Goal: an isotopically pure lattice thermal conductivity at 300 K of 30.36 W/(m K) for AlBN2 (R3m), within 0.10 W/(m K), set by strain along [0001] under uniaxial stress. All runs are PBEsol calculations in Quantum ESPRESSO. Permitted settings for the runs are -1, -0.5, 0, +0.5 and +1 %. Intermediate values are not available.

A first calculation at 0 % yields 31.04 W/(m K). The result exceeds the target. A second run at -0.5 %, to find the direction, gives 30.29 W/(m K). With this result inside the tolerance, the search ends. It took two runs. Between the runs, interpolation gives about -0.453 % for exactly 30.36 W/(m K).